Among 14 crystals that contain nitrogen, a crystal with a band gap of 3.061 eV, within 0.100 eV, is sought. Each band gap comes from an LDA calculation in Quantum ESPRESSO, done one candidate after another. All calculations start from structures relaxed with r2SCAN. The mean atomic mass of each candidate is already known and is listed below.

| candidate | structure | mean atomic mass (u) |
|---|---|---|
| Zr4Hf3N7 | C2/m | 71.32 |
| TaN | WC type | 97.48 |
| ScAl2B5N8 | Cm | 16.56 |
| Al5B2N7 | R3m | 18.18 |
| TaAgN2 | R-3m | 79.21 |
| NbWCN | P3m1 | 75.69 |
| Al3GaIn2As3N3 | Cm | 53.92 |
| LiNO3 | R-3c | 13.79 |
| Cr2N | P-31m | 39.33 |
| AlIn2BN4 | Pm | 40.43 |
| Sc5Al3N8 | P3m1 | 26.11 |
| In2AsN | P-4m2 | 79.64 |
| Hf2N2O | P2/c | 80.20 |
| ScInN2 | R3m | 46.95 |

In earlier results for crystals that contain nitrogen, crystals with a higher mean atomic mass mostly show a smaller band gap, and the candidates are chosen accordingly.

TaAgN2 is the first candidate. Its band gap is 0.721 eV. Since the result is too low, Al5B2N7 is chosen for its lower mean atomic mass (18.18 u). It gives 2.981 eV. Here the result falls within the tolerance, identifying this crystal as the one looked for.